CdTe (zinc blende): the thickness of a film with (110) faces is sought at which the band gap equals 1.49 eV within 0.02 eV. Runs use PBEsol in GPAW. The available settings are limited to 6.9, 9.2, 11.5 and 13.8 Å.

At 9.2 Å the result is 1.42 eV. Too low. With one run the direction is unknown, so a second run is made at 6.9 Å: 1.50 eV. The target was 1.49 eV. This result is within tolerance, and the search stops here.